Tuning La2AuPt (Amm2) to a chosen lattice parameter a by varying the share of La replaced by Sr

For La2AuPt (Amm2), we look for the share of La replaced by Sr at which the lattice parameter a comes to 4.641 Å within 0.005 Å. All runs use PBE and are done in SIESTA 5.4.2. Runs can be done at 0, 8.33, 12.5 and 25 %, but not at any setting in between or beyond.

Our starting point is 12.5 %, which gives 4.703 Å. We are above the target, and with only one run we cannot say which way to go. Trying 25 % gives 4.740 Å. That moved away from the target, so we turn around and try 8.33 %, which gives 4.683 Å. The direction was right, but the step fell short. Continuing to 0 % gives 4.640 Å. That is close enough to the target of 4.641 Å, so the search ends after four runs.